# Screening crystals of four elements for a target electronic permittivity

I want to find, among 8 crystals of four elements, one with an electronic permittivity of 3.25, within 0.20. I compute the candidates one after another with PBE in VASP. Earlier calculations give the following minimum direct gap for the candidates.

```
candidate,structure,minimum direct gap (eV)
ScNbSi2O8,I-4m2,3.0
LuYGaN3,Imm2,1.5
HfAl2SnO6,P4/mmm,2.2
CaTi2PbO6,I4mm,2.3
TiGe2SnO6,Amm2,1.9
LaCuSeO,P4/nmm,1.5
Mg4NbAlO8,I-4,3.6
CsRbTiCl6,F-43m,2.2
```

For crystals of four elements, earlier results show the minimum direct gap and the electronic permittivity mostly moving in opposite directions: a larger minimum direct gap, a lower electronic permittivity. I choose the candidates with this in mind.

Run 1: ScNbSi2O8, with an electronic permittivity of 4.70. Too high. The next candidate has a larger minimum direct gap: Mg4NbAlO8 (3.6 eV). The result is 3.12. With this crystal the target is met, and I end the search after two runs.